Using PBEsol in VASP, the minimum direct gap of ZrO2 (P4_2/nmc) is calculated at several values of the biaxial strain in the (001) plane until it comes to 3.652 eV, within 0.030 eV. Only the following settings can be run: 0, +1, +2 and +3 %.

A first calculation at 0 % gives 4.095 eV.

Next run: +1 %, which gives 3.879 eV. It was chosen because the first run used a setting at one end of the range and gave too high a value, so all remaining candidates lie on one side.

A linear estimate through the two latest runs points to about +2.1 %. Taking the nearest setting, +2 %, we obtain 3.660 eV.

Since this lies within the tolerance, the setting is accepted and the search ends.